We look for the share of C replaced by Si at which CN (Pnnm) has a lattice parameter b of 7.321 Å (to within 0.100 Å), using PET-MAD-S 1.6 in UPET. Runs can be performed at 0, 25, 50, 75 and 100 %, but not at any intermediate setting.

Starting at 75 %, we obtain 6.706 Å.

That is below the target. A second run, at 25 %, gives 5.713 Å and shows the direction.

Since the value moved away from the target, we turn to 100 %, which yields 7.275 Å.

This is within the tolerance, so the search ends here after three runs.